The aim here is to find the strain along [001] under uniaxial stress at which PbTe (rock salt) attains a volume per atom of 34.37 Å³, to within 0.02 Å³. The answer comes from calculations with r2SCAN, run in GPAW. Calculations are available only at the following settings: -1.5, -1, -0.5 and 0 %.

Starting at -0.5 % gives a value of 34.53 Å³. It is well established that stretching a crystal usually gives it more volume. As the current result was too high, the setting -1 % was the sensible next choice, and it returned 34.37 Å³. With 34.37 Å³ at -1 %, the target of 34.37 Å³ is reached, and two runs have been made in total.